Aim: find the share of Al replaced by Ga at which LiAlO2 (P3m1) has a lattice parameter c of 5.108 Å, within 0.007 Å, using PBE in VASP. Calculations can be done at 0, 33.3, 66.7 and 100 % and at no other settings.

A first run at 100 % yields 5.195 Å. Because the first run already sits at the end of the available range and its result is too high, the search continues on the one remaining side with 33.3 %, which yields 5.107 Å. This meets the target of 5.108 Å within tolerance, and no further runs are needed. Exactly 5.108 Å would lie at about 34.1 %, interpolated between runs.